Target ionisation energy among films with (001) faces

The aim was to find which of 12 films with (001) faces had an ionisation energy of 7.4 eV, within 0.1 eV. The ionisation energy was calculated for one candidate at a time with HSE06 in the unnamed plane-wave code. The crystal structures had been relaxed with PBE beforehand.

The table below lists the band gap of each candidate, taken from earlier calculations.

```
candidate,crystal structure,film,band gap (eV)
Mg3Zn2O5(001),Immm,15.1 Å,2.7
RbBiO2(001),C2/c,12.6 Å,3.1
Rb3B3H8Cl4(001),–,"10 Å, Cl at the surface",2.4
Mg2ZnO3(001),Immm,18.2 Å,2.9
RbF(001),rock salt,17.2 Å,6.5
RbBH4(001),–,"10 Å, H at the surface",6.7
Rb3B3H8F4(001),–,"10 Å, F at the surface",6.7
Zr3HfO8(001),Immm,10.4 Å,4.2
SrCaSi(001),Pnma,9.1 Å,0.6
Si(001),Ia-3,"13.3 Å, H-capped",0.5
In2WO6(001),P4_2/mnm,9.6 Å,2.8
CO2(001),P4_12_12,12.7 Å,7.7
```

Previous results for films with (001) faces indicated that the ionisation energy mostly rose with the band gap, those with a larger band gap having a higher ionisation energy. The search followed this.

Rb3B3H8Cl4(001) came first and gave an ionisation energy of 4.6 eV. The value was below the target. A larger band gap was needed, and RbBH4(001), at 6.7 eV, gave 7.4 eV. This one fell within the tolerance and was taken as the result of the search for 7.4 eV.